The band gap of BeSe (zinc blende) depends on the biaxial strain in the (001) plane. The aim is a value of 2.22 eV, within 0.01 eV. The runs use PBEsol in VASP. Calculations are available only at -2.25, -1.5, -0.75 and 0 %.

The starting point is 0 %. There the value is 2.46 eV. The first run used an extreme setting. Its value was too high. Only settings on one side remain. The next run uses -1.5 %. It gives 2.30 eV. A linear estimate gives about -2.25 %. The run is made at -2.25 %, as close as the settings allow. The result is 2.22 eV. The tolerance is met. The search took three runs in total.